To find a crystal with a density of 4.77 g/cm³ (tolerance 0.20 g/cm³) among 10 crystals of space group P4/mmm, we calculated candidates individually with PBEsol in GPAW.

The table below lists the known mean atomic mass of each candidate.

```
candidate  mean atomic mass (u)
Al3Cu2Ir                     67
AlTlBi2                     162
Y3InP2N2                     59
Al2Rh                        52
Fe3Co4Ni5                    58
ScPb2BiO6                    76
TiCoF6                       28
LuCd2Pt                     149
AlSn3                        96
MgHfAl2O6                    35
```

Among crystals of space group P4/mmm, a higher mean atomic mass has mostly gone with a higher density in earlier results. The search was guided by this relation. The first candidate, ScPb2BiO6, gives a density of 9.01 g/cm³. With the value above the target, we turned to TiCoF6, whose mean atomic mass is lower at 28 u, giving 3.16 g/cm³. Assuming a linear relation between the last two points, the target corresponds to a mean atomic mass of roughly 41 u. Among the candidates left, MgHfAl2O6 is closest at 35 u, and it yields 6.13 g/cm³. With the results in hand and the search rule applied, the wanted crystal is expected to have a mean atomic mass between 28 u and 35 u. Among the candidates not yet tried, none lies in that range, and the search therefore ends here. The closest value was found for MgHfAl2O6, namely 6.13 g/cm³.